Among 10 crystals that contain aluminium, one with a formation energy of -0.2913 eV/atom, within 0.0100 eV/atom, was sought. The formation energy was calculated for one candidate at a time with the unnamed plane-wave code at the r2SCAN level.

Values of volume per atom from earlier calculations are collected below for all candidates.

```
candidate            volume per atom (Å³)
Ti3Al2Mo3 (R32)                     15.69
Al4In2Sb4AsP (Cm)                   28.55
Al5Ga6InSb9As3 (Cm)                 27.92
Al8FeRuOs2 (Pm)                     13.77
AlGa4InAs6 (Cm)                     23.66
Sc2Al2InN5 (C2/m)                   10.45
AlGa8Ni6 (R-3)                      13.56
AlIn6BP6N2 (Imm2)                   20.38
Al6RhIr (P-6m2)                     14.25
Hf2AlCu (P4/mmm)                    17.48
```

Since, for crystals that contain aluminium, a larger volume per atom has mostly been accompanied by a higher formation energy in earlier results, candidates are chosen with this in view.

The first candidate was AlGa4InAs6, for which a formation energy of -0.4665 eV/atom was obtained.

A result below the target was obtained, so Al5Ga6InSb9As3 was selected, having a larger volume per atom of 27.92 Å³. The calculation gave -0.2994 eV/atom.

The target of -0.2913 eV/atom is thus met within the tolerance, and the search is concluded after two runs.